We screen 13 crystals that contain gallium for a net spin moment per atom of 0.6 μB, within 0.1 μB, calculating one candidate after another with PBE+U in VASP.

From earlier calculations, the candidates have the following volumes per atom.

```
candidate             volume per atom (Å³)
SrGaFeO4 (Pnma)                       11.6
AlGaNiO4 (Imma)                       10.2
LiGaCoF6 (P321)                       11.2
Ba2GaFeO5 (Ima2)                      15.1
RbMnGaO4 (Imm2)                       18.4
Gd2Ga2Ge5 (C2/m)                      21.0
EuAl4Ga4Fe4 (I4/mmm)                  15.1
GaNi2PO6 (Cmcm)                       12.4
Gd3Ga8Cu3 (Immm)                      18.2
Gd2Ga6AuSi4 (R-3m)                    20.6
Na2Mn2Ga2O7 (P-3m1)                   19.1
Gd5Ga2As (Amm2)                       26.7
Gd2Ga2Rh15C3 (R-3m)                   15.0
```

For crystals that contain gallium, earlier results show volumes per atom and net spin moments per atom rising together in most cases, and the choice of candidates follows this.

EuAl4Ga4Fe4 comes first and gives 0.1 μB.

The result is too low. Next is RbMnGaO4, whose volume per atom is larger (18.4 Å³), giving 0.4 μB.

Linear estimation from the last two results suggests a volume per atom near 20.6 Å³. Among the remaining crystals, Gd2Ga6AuSi4 with 20.6 Å³ is closest and gives 1.1 μB.

A straight line through the last two points meets the target at a volume per atom of about 19.0 Å³, so Na2Mn2Ga2O7 (19.1 Å³) is next. It gives 0.6 μB.

With the target of 0.6 μB met within tolerance, this crystal ends the search. In total, four runs were made.